Objective: one of 12 crystals that contain strontium with a band gap of 3.61 eV, to within 0.10 eV. Method: HSEsol in VASP, one candidate per run. Geometries were taken from a preceding PBE relaxation.

Prior values of mean atomic mass for every candidate are given in the table below.

| candidate | structure | mean atomic mass (u) |
|---|---|---|
| SrGeTeS6 | P312 | 53.36 |
| Sr2Si | Pnma | 67.78 |
| SrLi3AlTe4 | P-43m | 71.76 |
| Sr2MnO4 | I4/mmm | 42.02 |
| Ba2SrZr3O9 | Pmm2 | 52.00 |
| Sr3Ti2SnO9 | P-3m1 | 41.42 |
| SrHfSb2Se2 | P4mm | 111.26 |
| BaSrTi2O6 | Pm | 41.67 |
| Ba2SrTi3O9 | P4mm | 43.32 |
| BaSr2Sn3O9 | P4/mmm | 54.18 |
| BaSrTiSnO6 | F-43m | 48.75 |
| SrSnO3 | cubic perovskite | 50.87 |

Among crystals that contain strontium, previous calculations indicate that those with a higher mean atomic mass mostly have a smaller band gap, which is used to select the next candidate.

The search starts with BaSr2Sn3O9: 2.29 eV.

The last value lies below the target. Moving to a lower mean atomic mass, Sr3Ti2SnO9 (41.42 u) is calculated, and 3.99 eV is obtained.

A straight line through the last two results places the target at a mean atomic mass of about 44.27 u. The closest remaining candidate is Ba2SrTi3O9 (43.32 u), which gives 3.23 eV.

The value falls short of the target. BaSrTi2O6, whose mean atomic mass is lower at 41.67 u, is calculated next. It gives 3.54 eV.

This is the crystal that was sought, and the search ends.